# The share of Al replaced by Ta needed for a set density of states near the Fermi level of AlB2 (P6/mmm)

Search over share of Al replaced by Ta for AlB2 (P6/mmm), target density of states near the Fermi level 0.124 states/eV per atom within 0.010 states/eV per atom, using PBE in ABINIT. Choice of setting is restricted to 0, 33.3, 66.7 and 100 %.

Run 1, at 33.3 %, gives 0.157 states/eV per atom. The result is too high. To find the direction, a run at 66.7 % follows: 0.276 states/eV per atom. The last step moved away from the target, so 0 %, on the other side, is tried. It gives 0.125 states/eV per atom. This is within tolerance, and the search ends after three runs.